Problem: find the biaxial strain in the (001) plane for which the minimum direct gap of GaInP2 (P-4m2) equals 0.78 eV within a tolerance of 0.01 eV. Calculations use PBE in VASP. Consider only -1.5, 0, +1.5 and +3 %, since runs at any other setting are not possible here.

We begin at 0 % and obtain 0.76 eV. Since the value is too low and one run does not fix the direction, a second point is taken at -1.5 %. It gives 0.81 eV. The target 0.78 eV is bracketed by the adjacent settings -1.5 % and 0 %, but no setting gives a result within the tolerance. Of the two, 0 % is closer, at 0.76 eV. A linear estimate places the target at about -0.6 %.